Finding the share of S replaced by Te that gives Mg2SeS (R-3m) the mean nearest-neighbour distance we want

You wanted to know at which share of S replaced by Te Mg2SeS (R-3m) has a mean nearest-neighbour distance of 2.7283 Å, to within 0.0080 Å. I ran PBEsol in the unnamed code at several settings to find out. Only 0, 25, 50, 75 and 100 % are available as settings for these runs.

The run at 25 % came first, with 2.6818 Å. Since the value was too low and a single run gives no direction, I tried 0 % next and got 2.6414 Å. The last two runs, joined by a straight line, point to roughly 54 %. I used 50 %, the closest available, and it gave 2.7236 Å. This lands close enough to the target of 2.7283 Å, and the search ended after three runs.